Among 9 nitrogen-doped crystals, one with a maximum gap near the Fermi level of 1.06 eV within 0.08 eV is sought. PBEsol calculations in the unnamed plane-wave code, one candidate at a time.

Each candidate's change in volume per atom is already known from earlier calculations:

```
candidate    crystal structure                     defect  change in volume (%)
MgSc2GeO6               P2_1/c  N-doped, cell of 40 atoms                  0.80
TaSbO5                      Pm  N-doped, cell of 28 atoms                  0.31
KSrCO3F                  P-6m2  N-doped, cell of 42 atoms                  0.58
ZrTi3O8                     P2  N-doped, cell of 24 atoms                  0.98
CaFe2Si4O12                 C2  N-doped, cell of 38 atoms                 -2.26
Sr2MgB2S6                 C2/m  N-doped, cell of 33 atoms                 -0.90
KNaTa2O6                P4/mmm  N-doped, cell of 40 atoms                  0.42
KAuS                      Cmcm  N-doped, cell of 24 atoms                 -0.15
Si2CO6                      C2  N-doped, cell of 54 atoms                  1.26
```

Among nitrogen-doped crystals, those with a larger change in volume per atom have mostly had a larger maximum gap near the Fermi level in earlier results, which guides the search.

Starting with N-doped KAuS: maximum gap near the Fermi level 1.32 eV. Above the target, so a smaller change in volume per atom is tried next. N-doped Sr2MgB2S6, at -0.90 %, gives 1.05 eV. Close enough to 1.06 eV, so this is the crystal sought.